Search over strain along [001] under uniaxial stress for AlIn5P6 (P-4m2). Target uniaxial stress: 0.678 GPa within 0.100 GPa. Each run is a MACE-MPA-0 calculation in MACE 0.3.16. The choice is limited to -2.4, -1.2, +1.2 and +2.4 %. Runs at other settings are not possible.

The first run is at −2.4 %. It gives −1.187 GPa. The result is too low. From physics, more stretching needs more tensile stress. That points to −1.2 % as the next setting. −1.2 % gives −0.611 GPa. A straight line through the last two runs reaches the target at about +1.5 %. The nearest available setting is +1.2 %. It gives 0.664 GPa. The value is within the tolerance. The target was 0.678 GPa. Runs made: three runs.